## Determination of the share of Al replaced by B at which AlAs (zinc blende) attains a specified mean nearest-neighbour distance

At which share of Al replaced by B does the mean nearest-neighbour distance of AlAs (zinc blende) come to 2.142 Å, to within 0.020 Å? This is answered here by PBEsol calculations using GPAW. The available settings are restricted to 0, 25, 50, 75 and 100 %.

Starting at 25 %, the calculation yields 2.262 Å.

As the result is too high and a single run does not indicate the direction, a second calculation is performed at 50 %, yielding 2.215 Å.

A straight line through the last two runs reaches the target at about 89 %. The nearest available setting, 100 %, gives 2.067 Å.

A linear estimate from the last two results places the target near 75 %. The closest setting available is 75 %, which yields 2.156 Å.

Agreement with the target within the tolerance is reached, and the search is closed, four runs having been made.

In the table below, each run is given in the order in which it was performed.

| share replaced (%) | mean nearest-neighbour distance (Å) |
|---|---|
| 25 | 2.262 |
| 50 | 2.215 |
| 100 | 2.067 |
| 75 | 2.156 |